Runs with r2SCAN in the unnamed code are used to find the thickness of a film with (11-20) faces at which the minimum direct gap of MgZnSe2 (R3m) equals 2.82 eV within 0.04 eV. Calculations are available only at the following settings: 4.1, 8.3, 12.4 and 16.6 Å.

The search begins at 4.1 Å, with a result of 3.30 eV. Starting at an extreme setting gave a value above the target. The remaining candidates therefore all lie on one side, and 12.4 Å is tried next. The result is 2.68 eV. The target lies between the results at 4.1 Å and 12.4 Å, so 8.3 Å comes next. It gives 2.85 eV. That falls within the tolerance, which ends the search. It took three runs in total.